For In2SbP (R3m), we search for the pressure that yields a density of 5.46 g/cm³, allowing a deviation of 0.02 g/cm³. Each trial is a calculation with PET-OMat-S in UPET. The calculations, however, can only be carried out at 0, 1, 2, 3 and 4 GPa, and at no other settings.

The search opens with a run at 1 GPa, and the result is 5.17 g/cm³. The result up to this point is too low. It is known that pressure raises the density, so the setting has to be shifted accordingly, and with 2 GPa the calculation gives 5.27 g/cm³. Drawing a straight line through the two latest results, we expect the target near 3.9 GPa. We therefore run at 4 GPa, the closest setting available, and obtain 5.47 g/cm³. That is within the tolerance around the target of 5.46 g/cm³, which brings the search to an end.